To identify, among 10 crystals with the rock-salt structure, a crystal with a minimum direct gap of 4.7 eV to within 0.2 eV, HSE06 calculations in VASP are carried out for one candidate after another. The calculations start from structures that had been relaxed with PBEsol. The table below gives the mean atomic mass of each candidate, which is known in advance.

```
candidate  mean atomic mass (u)
CsF                          76
CsCl                         84
CaTe                         84
NaI                          75
NaF                          21
CuCl                         49
SrS                          60
KF                           29
LiF                          13
ZnO                          41
```

Which candidate to try is decided with reference to crystals with the rock-salt structure, for which earlier work shows that a higher mean atomic mass is mostly accompanied by a smaller minimum direct gap.

Starting with CaTe, one obtains a minimum direct gap of 3.5 eV. Being too low, the result points towards a lower mean atomic mass. The choice falls on NaI (75 u), which gives 4.8 eV. This is the crystal that was sought, and the search ends after two runs.